The search covers 10 crystals that contain germanium, looking for an effective electron mass of 0.85 mₑ within 0.02 mₑ, and each candidate is calculated individually with PBE in VASP.

The candidates and their minimum direct gaps, as obtained in earlier calculations, are as follows:

```
candidate,minimum direct gap (eV)
GeSn3O8 (P3m1),1.4
GeCO4 (Cc),3.8
Si9Ge (R3m),1.3
HfGe5N8 (I-4),1.2
Al4SiGeS10 (Pmn2_1),2.1
Zr3GeO8 (C222),3.6
CsGeI2Cl (Pmmm),2.0
ZrSiGe2O6 (Amm2),3.1
SiGe2SnO8 (P-1),1.5
ZrGeO4 (P2_12_12),2.9
```

For crystals that contain germanium, earlier results show that the effective electron mass is mostly larger where the minimum direct gap is larger, so the search follows that trend.

1. The search begins with ZrSiGe2O6, for which the effective electron mass is 0.49 mₑ.
2. The value falls short, so the next choice is GeCO4, whose minimum direct gap of 3.8 eV is larger. Its result is 0.84 mₑ.

This crystal fits the requirement, so no further candidates need to be checked.